The task: find the strain along [11-20] under uniaxial stress at which Au5Sn (R32) has a uniaxial stress of 0.516 GPa, within 0.060 GPa. We use MACE-MPA-0 in MACE for each run. Only a fixed set of settings can be run: -2, -1, +1 and +2 %.

At +1 %, the first run gives 0.299 GPa. The last value was too low. Since more stretching needs more tensile stress, the right move is toward +2 %. The result there is 0.528 GPa. That is within the tolerance, so the search stops here. An interpolation between the runs puts exactly 0.516 GPa at roughly +1.95 %.